The aim is to find the biaxial strain in the (001) plane at which Zr2SiGeS2 (P-4m2) has a mean nearest-neighbour distance of 2.6214 Å, within 0.0030 Å. Method: PBEsol in VASP. Runs are possible only at the following settings: -1.6, -0.8, 0, +0.8 and +1.6 %.

The search starts at 0 %, with a result of 2.6115 Å.

So far the result is too low. Because stretching a crystal usually moves its atoms apart, the search moves to +1.6 %, which gives 2.6457 Å.

By a straight line through the last two points, the target lies at about +0.46 %. +0.8 % is the nearest setting and gives 2.6285 Å.

Between 0 % and +0.8 % the result crosses 2.6214 Å, yet neither setting lands within the tolerance. No setting in between is available. The nearest result is 2.6285 Å, from +0.8 %. Interpolating linearly gives about +0.47 %.